Looking for the pressure that gives HfN (rock salt) a mean nearest-neighbour distance of 2.258 Å (within 0.001 Å). Using PET-OMat-S in UPET. We can compute at 0, 1.5, 3 and 4.5 GPa and at no other settings.

Started at 1.5 GPa. Result: 2.262 Å.

3 GPa is next, because pressure usually brings the atoms closer together and the value so far is too high. It gives 2.258 Å. That is within the tolerance. We stop here.